Which strain along [001] under uniaxial stress gives NiSi2 (fluorite) a maximum zone-centre phonon frequency without LO shift of 338.86 cm⁻¹, allowing 0.60 cm⁻¹? The answer comes from calculations with PBEsol, run in GPAW 26.7.0. Runs can only be done at 0, +1.2, +2.4 and +3.6 %. Nothing in between is available.

A first run at 0 % gives a value of 330.74 cm⁻¹.

Run 1 was at an end of the available range. The value was too low. The search continues on the one remaining side. Setting +2.4 % gives 338.98 cm⁻¹.

This lies within the tolerance, and the search ends.

For exactly 338.86 cm⁻¹, interpolation between the runs suggests about +2.37 %.